Goal: find the pressure at which Al2Cu9Ru (P-3m1) has a change in volume per atom of −2.67 % within 0.20 %, using r2SCAN calculations in VASP. Sampling is restricted to 2.5, 5, 7.5 and 10 GPa, with nothing in between.

With 2.5 GPa as the starting point, the value is −1.45 %. Starting from an extreme setting gave a value that was too high. That leaves settings on one side only, and 5 GPa comes next, with a result of −2.79 %. The target of −2.67 % is met within the tolerance, and the search is complete after two runs. For exactly −2.67 %, interpolation gives about 4.78 GPa.